We looked for the share of Se replaced by Sb that brings the lattice parameter a of Se (P3_121) to 4.050 Å, with a tolerance of 0.002 Å, using PBE+D3(BJ) in VASP 6.6.1. The calculations could be done at 0, 3.7, 5.56 and 11.11 % only.

The first run, at 0 %, gives 4.060 Å. The value from the first run, at the extreme setting, was too high. With only one direction left to go, we moved on to 3.7 %. This run gave 4.054 Å. Following a straight line through the two latest points, the target should be at roughly 6.2 %. At 5.56 %, the closest setting available, we get 4.049 Å. This is close enough to 4.050 Å, and we are done after three runs.